Aim: among 11 crystals that contain palladium, find one with a maximum atomic spin moment of 3.15 μB (tolerance 0.09 μB). Each candidate is calculated in turn with revPBE, using SIESTA. The crystal structures used here come from relaxations done with PBE. Earlier calculations already give the density of states near the Fermi level of every candidate. Listed below.

| candidate | DOS within 0.2 eV of the Fermi level (states/eV per atom) |
|---|---|
| FeCoPd2 (Cm) | 0.79 |
| Fe5Pd (P-6m2) | 1.21 |
| FePd (R-3m) | 0.92 |
| Co5Pd (P-6m2) | 0.94 |
| CoPd2Pt (Cm) | 1.11 |
| Ni3Pd (C2/m) | 1.67 |
| Ni5Pd (P-6m2) | 2.07 |
| FePdPt (P3m1) | 0.76 |
| Fe3Co2Pd (Cmmm) | 0.92 |
| VPd2Pb (Heusler) | 1.03 |
| Ni3Pd (P4/mmm) | 1.74 |

For crystals that contain palladium, a higher density of states near the Fermi level has mostly gone with a smaller maximum atomic spin moment in earlier results. This guides the choice here.

The first crystal calculated is Co5Pd, giving 1.77 μB. The value is too low, so the next pick has a lower density of states near the Fermi level. FePdPt, with 0.76 states/eV per atom, gives 3.12 μB. This is the crystal sought (target 3.15 μB). Search stopped after two runs.